# Screening crystals that contain cadmium by Young's modulus

Using Stillinger-Weber in LAMMPS 22 Jul 2025, we calculate the Young's modulus of 12 crystals that contain cadmium one at a time until one comes to 66 GPa, within 2 GPa.

For each candidate, the volume per atom is available from previous calculations and is listed below.

| candidate | structure | volume per atom (Å³) |
|---|---|---|
| CdHgS2 | P6_3mc | 24.98 |
| Zn3CdSe3S | R3m | 23.24 |
| Cd3TeSeS | P3m1 | 28.63 |
| Zn3CdTeSe2S | Cmm2 | 24.65 |
| Cd5Te4Se | R3m | 32.67 |
| Zn5CdTe2S4 | Cm | 23.46 |
| Cd8Te3Se4S | P3m1 | 29.54 |
| ZnCd9Hg2S12 | Cm | 24.44 |
| Zn3CdTe2Se2 | Pm | 26.76 |
| ZnCd2Hg3Te6 | Cm | 32.85 |
| Cd8TeSe3S4 | P3m1 | 26.91 |
| ZnCdHg4Te3Se3 | Cm | 29.85 |

Earlier results for crystals that contain cadmium show that those with a larger volume per atom mostly have a lower Young's modulus, and we use this to guide the choice.

1. We start with Zn5CdTe2S4, which gives 88 GPa.
2. The value is too high. Cd8TeSe3S4 has a larger volume per atom, namely 26.91 Å³, so it comes next, giving 83 GPa.
3. Too high, so we move to a larger volume per atom and try ZnCdHg4Te3Se3 (29.85 Å³). Its result is 51 GPa.
4. Going by a linear estimate through the last two results, the target lies at a volume per atom near 28.47 Å³. Among the remaining crystals, Cd3TeSeS is closest with 28.63 Å³, and it gives 70 GPa.
5. A linear estimate from the last two results places the target near a volume per atom of 28.89 Å³. The closest remaining candidate is Cd8Te3Se4S, at 29.54 Å³, which gives 67 GPa.

This crystal meets the target of 66 GPa within the tolerance, which ends the search after five runs.